### Tl2Au (I4/mcm): share of Tl replaced by Ga required for a given density

We look for the share of Tl replaced by Ga at which Tl2Au (I4/mcm) has a density of 9.99 g/cm³, within 0.10 g/cm³. The runs use PBE in GPAW 26.7.0. Admissible settings: 0, 25, 50, 75 and 100 %. No intermediate values can be computed.

The first run, at 50 %, gives 11.63 g/cm³. The value lies above the target. With only one run, the direction is unknown, so 75 % is tried next. It yields 10.78 g/cm³. From the last two runs, a straight line puts the target near 98 %. Taking the closest setting, 100 %, gives 9.96 g/cm³. The deviation from the target 9.99 g/cm³ is within the tolerance. The search ends here.